Which of 11 films that contain silicon has an ionisation energy of 5.18 eV, within 0.20 eV? To find out, the ionisation energy was calculated for one candidate after another with HSE06 in VASP 6.6.1. Before these calculations, the structures were relaxed using a different method, PBE. Values of the band gap from earlier calculations are available for all the candidates and are listed in the table.

| candidate | crystal structure | film | band gap (eV) |
|---|---|---|---|
| SiGeO4(010) | P2_12_12 | 7.0 Å | 4.471 |
| SiGeSn(010) | Cm | 4.2 Å, H-capped | 2.550 |
| Si3Sn(11-20) | P3m1 | 12.2 Å, H-capped | 1.436 |
| Si3GeSn2(11-20) | P3m1 | 8.4 Å, H-capped | 1.819 |
| Si3SnC4(11-20) | P3m1 | 8.1 Å | 0.948 |
| SiO2(100) | – | 8 Å, O at the surface | 7.377 |
| SiGeN2O(010) | Cm | 6.0 Å | 3.182 |
| Si2Sn3O10(001) | – | 8 Å, Si at the surface | 1.903 |
| SiGe(11-20) | P-3m1 | 7.9 Å, H-capped | 2.104 |
| HfSiO4(110) | F-43m | 5.9 Å | 6.133 |
| SiSn(100) | Pmma | 10.5 Å, H-capped | 1.458 |

The choice of candidates was guided by earlier results for films that contain silicon, in which a larger band gap is mostly accompanied by a higher ionisation energy.

The calculation for Si3Sn(11-20), the first candidate, gives 4.76 eV. Since the result is too low, I moved to Si2Sn3O10(001), whose band gap is larger at 1.903 eV, and this gives 8.99 eV. A linear estimate based on the last two results suggests a band gap of about 1.482 eV. Of the remaining crystals, SiSn(100) (1.458 eV) lies nearest to this, and its result is 4.84 eV. The last two results give a linear estimate of about 1.494 eV for the band gap. Among those left, Si3GeSn2(11-20) comes nearest at 1.819 eV, and its result is 5.07 eV. This lies close enough to the target of 5.18 eV, so the search ended with this crystal after four runs.